Among 10 elemental crystals, one is sought whose density of states near the Fermi level equals 0.640 states/eV per atom to within 0.030 states/eV per atom. Calculations with rVV10 in VASP are made for a single candidate at a time.

Earlier calculations give the following values of mean nearest-neighbour distance for the candidates.

| candidate | structure | mean nearest-neighbour distance (Å) |
|---|---|---|
| Ir | fcc | 2.772 |
| Au | fcc | 2.977 |
| Li | fcc | 3.027 |
| Rh | fcc | 2.735 |
| Ti | P6/mmm | 2.707 |
| Fe | bcc | 2.459 |
| Na | bcc | 3.560 |
| Ta | P6/mmm | 2.756 |
| Ag | C2/m | 2.926 |
| Mo | bcc | 2.760 |

Previous results show a tendency, within elemental crystals, for a larger mean nearest-neighbour distance to go with a lower density of states near the Fermi level. This informs the order in which candidates are examined. Starting with Ta gives a density of states near the Fermi level of 1.103 states/eV per atom. Since the result is above the target, Li is chosen next for its larger mean nearest-neighbour distance of 3.027 Å. Its result is 0.494 states/eV per atom. A straight line through the two most recent results gives an estimated mean nearest-neighbour distance of 2.962 Å for the target. Au, whose mean nearest-neighbour distance of 2.977 Å is the nearest available, gives 0.301 states/eV per atom. The rule of thumb fails for Au, whose result lies further from the target, so the mean nearest-neighbour distance cannot be all that matters. The search continues from here. Since the result is below the target, Mo is chosen next for its smaller mean nearest-neighbour distance of 2.760 Å. Its result is 0.632 states/eV per atom. With this the search is complete after four runs: this is the crystal required.